## Search among crystals that contain aluminium for a crystal with a given minimum direct gap

This search looked for a crystal among 12 crystals that contain aluminium whose minimum direct gap was 3.11 eV to within 0.20 eV. Each candidate was calculated separately with revPBE in VASP 6.6.1. All structures used here had been relaxed beforehand with PBE. Values of mean atomic mass, available in advance for all candidates, are listed here.

```
candidate	mean atomic mass (u)
AlIn2As2P (P3m1)	72.91
Al2GaBN4 (Cm)	23.82
Al2O3 (R-3)	20.39
Al5AsP4 (I-4)	33.37
Y2Al3BN6 (P3m1)	29.47
AlGa2As2P (Imm2)	57.87
Al2O3 (R-3c)	20.39
HfAlN2F (P-6m2)	50.50
Al2O3 (C2/m)	20.39
Al3Ga2BN6 (P3m1)	26.27
Sc3AlO6 (R3)	25.78
Al2CS (P3m1)	24.51
```

Among crystals that contain aluminium, a higher mean atomic mass had mostly gone with a smaller minimum direct gap in earlier results, and the choice was guided by this. The first candidate was Al2O3 (R-3), with a minimum direct gap of 5.67 eV. Being too high, the value called for a crystal with a higher mean atomic mass. HfAlN2F, at 50.50 u, was chosen and gave 1.95 eV. Being too low, the value called for a crystal with a lower mean atomic mass. Al5AsP4, at 33.37 u, was chosen and gave 2.04 eV. Since the last result fell short of the target, Al2GaBN4 was tried next, as its mean atomic mass of 23.82 u was lower. It gave 3.11 eV. This crystal was accepted as the one sought, which ended the search.